Which of 10 crystals that contain hafnium has a band gap of 1.279 eV, within 0.100 eV? We calculate the band gap for one candidate at a time. Each run uses HSE06@PBE in GPAW. The atomic positions and cells had already been relaxed with rev-vdW-DF2.

The mean atomic mass is already known for each candidate. The table lists it.

```
candidate    structure  mean atomic mass (u)
Zr3Hf2Se3S7       P3m1                 72.80
HfCdCl6           R-3m                 62.95
Hf2CdGeCl12       R-3m                 60.46
HfSnS4           P-3m1                 70.91
Hf2PtSe2S4       P-3m1                 93.14
ZrHfSe4          P-3m1                 97.60
HfPtSe2S2           Pm                 99.27
HfSnO3             R-3                 69.04
HfGeTe4         Cmc2_1                126.92
ZrHfPtSe6           R3                104.29
```

We know something about crystals that contain hafnium from earlier results. When their mean atomic mass rises, their band gap mostly falls. So a candidate with a higher mean atomic mass likely has a smaller band gap.

The first candidate is HfPtSe2S2. Its band gap comes out as 0.998 eV.

The result is below the target. The next candidate should have a lower mean atomic mass. We take ZrHfSe4, whose mean atomic mass is 97.60 u. It gives 1.082 eV.

The last result is too low. We therefore try Hf2PtSe2S4, whose mean atomic mass of 93.14 u is lower. This gives 1.305 eV.

The value agrees with 1.279 eV within the tolerance. So this crystal is the one we wanted.